**Matching a target minimum direct gap within crystals of two elements**

Which of 16 crystals of two elements has a minimum direct gap of 6.4 eV, within 0.2 eV? Runs with TPSS in VASP test one candidate at a time. Before these calculations, the structures had been relaxed with PBEsol.

Each candidate's mean atomic mass is already available:

```
candidate,structure,mean atomic mass (u)
RbH,rock salt,43
ZnCl2,Pna2_1,45
SiO2,P3_221,20
ZrO2,P4_2/nmc,41
BaSe,rock salt,108
GeO2,Pa-3,35
PbTe,rock salt,167
AlSb,zinc blende,74
Si3N4,P31c,20
SiO2,C2/m,20
GeO2,P3_121,35
CdTe,wurtzite,120
SiO2,P3_121,20
ZnTe,P6_3mc,96
FeS2,Pa-3,40
SiO2,I4_1/amd,20
```

Earlier data on crystals of two elements: mean atomic mass and minimum direct gap mostly move in opposite directions. So a higher mean atomic mass points to a smaller minimum direct gap. This guides the selection. The first candidate, AlSb, gives 1.8 eV. The last result is too low, so the search moves to a lower mean atomic mass. SiO2 (P3_221) (20 u) gives 6.4 eV. The result is within the tolerance. This crystal is the answer. The search took two runs.